Which of the 11 crystals of space group P-3m1 has a band gap of 1.7 eV, within 0.2 eV? To answer this, candidates were calculated one after another with HSEsol in VASP. Prior to these calculations, all structures were relaxed with PBEsol.

The mean atomic mass, which is already known for every candidate, is listed below.

```
candidate   mean atomic mass (u)
ScIn2Cu3O6                  46.8
Y2O3                        45.2
MnHgTe2                    127.7
Sc2O3                       27.6
YGaCu2O4                    43.7
Cd3SO2                      66.9
Pb3SO2                     114.3
SrMg2As2                    57.2
LaScO3                      46.4
CrPtTe2                    125.6
La2O3                       65.2
```

The selection relied on a trend seen in earlier results for crystals of space group P-3m1, in which a higher mean atomic mass usually accompanies a smaller band gap. The first candidate, LaScO3, gave a band gap of 4.6 eV. With the result above the target, the search moved to Cd3SO2, whose mean atomic mass is higher at 66.9 u, and obtained 0.0 eV. Linear estimation from the two most recent results points to a mean atomic mass of about 59.3 u. Among the remaining crystals, SrMg2As2, with 57.2 u, is closest and gave 1.9 eV. As the value lies within the tolerance, this is the crystal sought, found after three runs.